### Selection by band gap from films with (11-20) faces

Candidates are taken from 11 films with (11-20) faces and calculated one by one with SIESTA 5.4.2 at the PBEsol+D3(BJ) level, until one has a band gap within 0.080 eV of 0.787 eV.

Table: mean nearest-neighbour distance per candidate, from earlier calculations.

<table>
<tr><th>candidate</th><th>crystal structure</th><th>film</th><th>mean nearest-neighbour distance (Å)</th></tr>
<tr><td>MgHgS2(11-20)</td><td>R3m</td><td>4.1 Å</td><td>2.41</td></tr>
<tr><td>Sr2IN(11-20)</td><td>R-3m</td><td>4.0 Å</td><td>2.62</td></tr>
<tr><td>Zn3Cd2S5(11-20)</td><td>R3m</td><td>7.8 Å</td><td>2.33</td></tr>
<tr><td>In2S3(11-20)</td><td>R-3c</td><td>6.6 Å</td><td>2.52</td></tr>
<tr><td>Zn2AsBr(11-20)</td><td>R3m</td><td>6.1 Å</td><td>2.40</td></tr>
<tr><td>AlInP2(11-20)</td><td>R3m</td><td>6.1 Å</td><td>2.40</td></tr>
<tr><td>RbLaF4(11-20)</td><td>R-3m</td><td>8.3 Å</td><td>2.38</td></tr>
<tr><td>KBiS2(11-20)</td><td>R-3m</td><td>6.2 Å</td><td>2.84</td></tr>
<tr><td>CdZnS2(11-20)</td><td>P3m1</td><td>7.9 Å</td><td>2.34</td></tr>
<tr><td>LaAgF4(11-20)</td><td>R-3m</td><td>6.2 Å</td><td>2.33</td></tr>
<tr><td>CdS(11-20)</td><td>wurtzite</td><td>6.2 Å</td><td>2.47</td></tr>
</table>

For films with (11-20) faces, earlier results indicate that the band gap is mostly smaller where the mean nearest-neighbour distance is larger. Candidates are selected accordingly.

1. The search starts with CdS(11-20), which gives 2.265 eV.
2. The result exceeds the target. The next choice, Sr2IN(11-20), has a larger mean nearest-neighbour distance of 2.62 Å and gives 1.571 eV.
3. Fitting a straight line to the last two points gives a mean nearest-neighbour distance of about 2.79 Å. KBiS2(11-20), at 2.84 Å, is the nearest match left. It yields 0.791 eV.

This crystal fits the search, which ends after three runs.